Among 9 crystals of four elements, we want one with a density of 5.0 g/cm³, give or take 0.1 g/cm³. The calculations use PET-OMAD-S in UPET 0.3.1 and treat one candidate per run. Each candidate's mean atomic mass is known in advance. The values are:

```
candidate	mean atomic mass (u)
Al6Sb3AsP2 (Cm)	55.34
AlCd2AgSe4 (I-42m)	84.44
MgZnAl4O8 (F-43m)	23.26
AlGaIn2N4 (Cm)	47.80
In4Sb2AsP (Pm)	101.09
PtGe4Te2Se3 (R3m)	97.77
Ga3InSb3N (R3m)	87.91
Al2Ga2P3N (Amm2)	37.54
BiSb3Te4Se2 (Cm)	124.26
```

The search is guided by a trend seen in earlier results for crystals of four elements. Those with a higher mean atomic mass mostly also have a higher density.

The search begins with Ga3InSb3N, whose density is 6.0 g/cm³. That is too high, so the next candidate has a lower mean atomic mass: Al6Sb3AsP2, with 55.34 u. It gives 3.7 g/cm³. From a straight line through the last two points, the target should lie near a mean atomic mass of 73.75 u. Among the remaining candidates, AlCd2AgSe4 (84.44 u) is closest, and it yields 5.4 g/cm³. At this point the search has run out of useful candidates. Based on what we have computed and on the rule we followed, the wanted crystal should have its mean atomic mass somewhere between 55.34 u and 84.44 u. None of the remaining candidates does. The closest we came was AlCd2AgSe4, with 5.4 g/cm³.